Calculations with LDA in VASP 6.6.1 were performed for one candidate at a time, to identify which of 15 films that contain cobalt has a maximum atomic spin moment of 1.491 μB within 0.050 μB. Earlier calculations give the following values of the mean nearest-neighbour distance for the candidates.

| candidate | crystal structure | film | mean nearest-neighbour distance (Å) |
|---|---|---|---|
| AlFe2Co3(110) | – | 12 Å, Al at the surface | 2.3483 |
| Li3AlFeCoO6(010) | – | 8 Å, Fe at the surface | 1.8851 |
| FeCoRuSi(110) | F-43m | 8.0 Å | 2.3907 |
| Fe2CoNi(110) | P4/mmm | 4.0 Å | 2.3186 |
| Fe2CoNi2Rh(100) | – | 12 Å, Rh at the surface | 2.4013 |
| CoCuAg(110) | I4mm | 5.5 Å | 2.4539 |
| Co3Cu2(001) | Immm | 12.1 Å | 2.3474 |
| Co3Pd4(100) | C2/m | 10.5 Å | 2.4891 |
| In2CoNi(110) | P4/mmm | 8.6 Å | 2.5895 |
| CoRh(100) | Pmmn | 5.2 Å | 2.3968 |
| TiFeCoRe(110) | P4mm | 4.2 Å | 2.3800 |
| CoPd(10-10) | P-3m1 | 4.5 Å | 2.4135 |
| CoAg(11-20) | WC type | 5.3 Å | 2.3692 |
| CoIr(11-20) | R-3m | 7.8 Å | 2.4646 |
| TiFe2Co3(110) | – | 12 Å, Ti at the surface | 2.3684 |

The choice of candidates relied on earlier results for films that contain cobalt, in which the maximum atomic spin moment is mostly smaller where the mean nearest-neighbour distance is larger.

The first candidate is Li3AlFeCoO6(010), with a maximum atomic spin moment of 3.166 μB. The value lies above the target. Fe2CoNi(110), whose mean nearest-neighbour distance is larger at 2.3186 Å, was calculated next and gives 2.741 μB. This is above the target, so a crystal with a larger mean nearest-neighbour distance was chosen next: In2CoNi(110), whose mean nearest-neighbour distance is 2.5895 Å. It gives 0.367 μB. From a straight line through the previous two results, the target corresponds to a mean nearest-neighbour distance of about 2.4612 Å. CoIr(11-20), at 2.4646 Å, is nearest among those left. Its result is 1.480 μB. The result matches the target of 1.491 μB within the tolerance, so this is the crystal sought.